A search among films that contain oxygen for a given ionisation energy

We search 17 films that contain oxygen for an ionisation energy of 8.30 eV. The tolerance is 0.20 eV. Candidates are calculated one after the other with WC in Quantum ESPRESSO. We used structures relaxed with PBEsol.

Earlier calculations give the band gap of each candidate:

```
candidate          crystal structure                     film  band gap (eV)
In2O3(0001)                     R-3c                    9.7 Å           1.45
Y2Si2O7(110)                    C2/m                   16.1 Å           4.31
SiO2(0001)                    P3_221                    5.5 Å           3.44
PbCO3(010)                         –    8 Å, O at the surface           3.56
La2Zn2SbAsO2(100)                  –   8 Å, As at the surface           0.73
LaZnSbO(100)                       –   8 Å, Sb at the surface           0.51
YCuSO(11-20)                     R3m                    9.5 Å           1.62
Sc2GaInO6(10-10)               P-3m1                   11.7 Å           2.01
Sc2O3(0001)                        –    7 Å, O at the surface           4.82
MgWO4(001)                      P2/c                    9.9 Å           3.20
HfO2(001)                     rutile                    8.0 Å           3.24
ZrO2(110)                          –   7 Å, Zr at the surface           3.26
ZnO(10-10)                  wurtzite                   11.2 Å           0.86
Y3P3Se2O10(100)                    –  10 Å, Se at the surface           1.89
Ba2PbO4(001)                  I4/mmm                   19.9 Å           1.33
SrHfO3(100)                   I4/mcm                   11.4 Å           3.97
YNbO4(001)                      P2/c                   10.5 Å           3.51
```

This trend holds for films that contain oxygen in earlier results: a larger band gap mostly means a higher ionisation energy. It guides the next choice.

1. The first candidate is Y2Si2O7(110). Its ionisation energy comes out at 6.36 eV.
2. Since the value is too low, we try Sc2O3(0001). Its band gap of 4.82 eV is larger. The result is 8.43 eV.

This crystal matches the target of 8.30 eV. No further candidates are needed.